The question addressed here is at which biaxial strain in the (0001) plane the volume per atom of Al2AsP (P3m1) comes to 21.4 Å³, allowing a deviation of 0.1 Å³. Calculations with LDA, run in the unnamed plane-wave code, are used to answer it. Calculations in this data set can be run only at -2, -1, 0, +1 and +2 %, and no intermediate settings are available.

The search begins at +2 %, where the result is 21.8 Å³. The result up to here was too high. Given that stretching a crystal usually gives it more volume, the appropriate next setting was 0 %, and it gave 21.1 Å³. A straight line through the last two runs reaches the target at about +0.9 %. The nearest available setting is +1 %, and the run there gives 21.5 Å³. As this lies within the tolerance of the target, the search ended at this point.